This search targets a transverse strain of -0.3 %, within 0.1 %, for Ta2SN (Amm2). The variable is the strain along [010] under uniaxial stress, and PET-OMAD-S calculations in UPET supply each value. Runs are available at -2.4, -1.2, +1.2 and +2.4 % and at no other settings.

Starting at -2.4 %, we find 0.7 %. The search now has a value that is too high. Because a crystal that is stretched in one direction usually shrinks across it, it turns to -1.2 %, and this run produces 0.3 %. From the last two runs, a linear estimate gives about +0.6 %. The nearest setting we can use is +1.2 %, which yields -0.3 %. This is within the tolerance of the target value, so the search ends.